At which pressure does PbTiO3 (cubic perovskite) have a change in volume per atom of −4.19 %, within 0.30 %? Calculations with PET-OMat-S in UPET provide the answer. It is worth keeping in mind that the runs are limited to a fixed set of settings, namely 4, 8, 12 and 16 GPa.

The first run, at 16 GPa, gives −7.58 %. Since the first run, made at the end of the range, gave a value that was too low, every setting that could raise it lies on the same side. We take 12 GPa next and find −5.99 %. The linear estimate from the last two runs is about 7.5 GPa. The nearest available setting is 8 GPa, and there the value is −4.23 %. With this value inside the tolerance, the search is complete after three runs.

Each run mentioned above appears in the table that follows, in the sequence in which it was carried out.

| pressure (GPa) | change in volume (%) |
|---|---|
| 16 | −7.58 |
| 12 | −5.99 |
| 8 | −4.23 |